The target is a lattice parameter c of 9.2786 Å for Sb2Te2S (Cm), within 0.0400 Å. We calculate with rev-vdW-DF2 in VASP to locate the pressure that gives it. Runs are available at 0, 1.5, 3, 4.5 and 6 GPa and at no other setting.

Our first run uses 0 GPa and returns 9.8737 Å.

It is known that pressure usually shortens the lattice parameters. As the present result is too high, the search continues with 1.5 GPa and finds 9.5225 Å.

A straight line through the last two runs reaches the target at about 2.5 GPa. The nearest available setting, 3 GPa, gives 9.2946 Å.

That meets the target of 9.2786 Å within the tolerance, and the search stops after three runs.